Here we search for the biaxial strain in the (010) plane that gives TaNbIn2O8 (P2) a band gap of 5.820 eV, with a tolerance of 0.020 eV, by running GLLB-SC calculations in GPAW. The structures used here were relaxed beforehand with PBEsol, another method. Runs are available at -2.4, -1.2, 0, +1.2 and +2.4 % and at no other settings.

The first run, at 0 %, gives 5.924 eV. Since the value is too high and one run gives no direction, we probe at +1.2 %. This gives 5.829 eV. This result is close enough to the target, so the search stops after two runs.